# Selecting from films with (010) faces by electron affinity

Target: an electron affinity of 4.69 eV, within 0.05 eV, among 12 films with (010) faces. Candidates are computed one by one using PBEsol in VASP.

The band gap of each candidate is known from earlier calculations and listed below.

```
candidate,crystal structure,film,band gap (eV)
SiGe5(010),Imm2,"6.0 Å, H-capped",1.26
In6AsP5(010),Cm,6.3 Å,0.43
AlInAsP(010),Pm,18.4 Å,0.91
Ga2In2SbAs3(010),Cm,6.3 Å,0.17
LaTaO4(010),Cmc2_1,22.0 Å,3.27
Ga4Sb3As(010),Cm,10.6 Å,0.47
Ga5SbAs4(010),Cm,4.1 Å,1.36
ZnHg3Te2Se2(010),Cm,6.6 Å,0.88
YNbO4(010),C2/c,16.4 Å,3.27
Zn5TeSe2S2(010),Imm2,8.0 Å,1.53
Li2MnO2F(010),Cc,4.4 Å,0.42
Cd2AsP(010),–,"8 Å, P at the surface",0.65
```

The choice is guided by earlier results for films with (010) faces: where the band gap is larger, the electron affinity is mostly smaller.

We start with Li2MnO2F(010), which gives 3.65 eV.

Below the target, hence Ga2In2SbAs3(010) next, whose band gap of 0.17 eV is smaller. Result: 4.68 eV.

That is within tolerance. This crystal is the one looked for, and the search ends.